This search asks which of 14 crystals that contain barium reaches a maximum zone-centre phonon frequency without LO shift of 334 cm⁻¹, with a tolerance of 20 cm⁻¹. The calculations use PBE in VASP 6.6.1 and treat the candidates one by one.

The table below lists the bulk modulus of all candidates, taken from calculations done earlier.

```json
[
  {"candidate": "BaNa2S2", "structure": "P-3m1", "bulk modulus (GPa)": 34},
  {"candidate": "BaCd3Te4", "structure": "Pm-3m", "bulk modulus (GPa)": 35},
  {"candidate": "Ba2ScBiO6", "structure": "P4/mmm", "bulk modulus (GPa)": 114},
  {"candidate": "BaLiBi", "structure": "P-6m2", "bulk modulus (GPa)": 26},
  {"candidate": "CsBa2AsBr2", "structure": "P-6m2", "bulk modulus (GPa)": 20},
  {"candidate": "BaCNClO", "structure": "P2_1/m", "bulk modulus (GPa)": 29},
  {"candidate": "BaAg2Se2", "structure": "I4/mmm", "bulk modulus (GPa)": 48},
  {"candidate": "Ba2Li2AsP", "structure": "Pmm2", "bulk modulus (GPa)": 36},
  {"candidate": "BaSrF4", "structure": "P4/mmm", "bulk modulus (GPa)": 59},
  {"candidate": "BaCa2AsP", "structure": "P4mm", "bulk modulus (GPa)": 28},
  {"candidate": "BaGaAgF6", "structure": "P312", "bulk modulus (GPa)": 50},
  {"candidate": "Ba2TaInO6", "structure": "P4/mmm", "bulk modulus (GPa)": 136},
  {"candidate": "BaTe", "structure": "rock salt", "bulk modulus (GPa)": 28},
  {"candidate": "Ba2LaSbO6", "structure": "R-3", "bulk modulus (GPa)": 119}
]
```

Earlier results for crystals that contain barium show that those with a higher bulk modulus mostly have a higher maximum zone-centre phonon frequency without LO shift as well, and we can use this to guide our choice. Our first choice is Ba2ScBiO6. Its maximum zone-centre phonon frequency without LO shift turns out to be 576 cm⁻¹. To bring the value down toward the target, we pick a crystal with a lower bulk modulus, namely BaSrF4 with 59 GPa. It yields 325 cm⁻¹. So this is the crystal we were looking for, with a result close enough to 334 cm⁻¹. The search took two runs.